The task is to locate the thickness of a film with (010) faces for which the work function of Pt3Se4S2 (C2/m) equals 5.38 eV, with a tolerance of 0.01 eV. All runs use PBEsol in GPAW 26.7.0. Runs can be carried out at 5.6, 11.1, 16.7 and 22.2 Å, and at no other settings.

The search begins at 11.1 Å, where the result is 5.23 eV.

The value is too low. Since one run alone does not indicate the direction, a second calculation follows at 22.2 Å, yielding 5.14 eV.

Since the last step moved away from the target, the search turns to the other side, to 5.6 Å, which gives 5.38 eV.

This lies within the tolerance, and the search ends.

In order of execution, the runs are summarized in the table below.

| thickness (Å) | work function (eV) |
|---|---|
| 11.1 | 5.23 |
| 22.2 | 5.14 |
| 5.6 | 5.38 |